For HfTi2NbN4 (P2/m), we look for the pressure at which the lattice parameter c comes to 5.273 Å, allowing 0.005 Å either way. We use MACE-MPA-0 in MACE for each calculation. The available settings are 0, 4, 8, 12 and 16 GPa, and runs can only be done at these values.

At 0 GPa, the first calculation gives 5.372 Å. Our result is too high, so we need to move the setting. We know that pressure usually shortens the lattice parameters. That points us to 4 GPa, which gives 5.344 Å.

With a straight line through the two latest results, we expect the target near 14.1 GPa. The nearest setting we have is 16 GPa, and there we get 5.270 Å. This result is within the tolerance, and we are done after three runs.